Target: a lattice parameter c of 5.40 Å ± 0.02 Å for MgSnN2 (P3m1). The setting varied is share of Sn replaced by Si, and each run is a PBE+D3 calculation in SIESTA. The available settings are limited to 0, 33.3, 66.7 and 100 %.

At 0 %, the starting point, the result is 5.64 Å. The first run used a setting at one end of the available range, and its value was too high. Only settings on one side therefore remain, and the next is 33.3 %, which gives 5.48 Å. That moved towards the target without reaching it. Going further, to 100 %, yields 5.31 Å. From a linear estimate the target should lie at roughly 65 %. The run is made at 66.7 %, the closest available setting, and returns 5.39 Å. The result falls within the tolerance, which completes the search.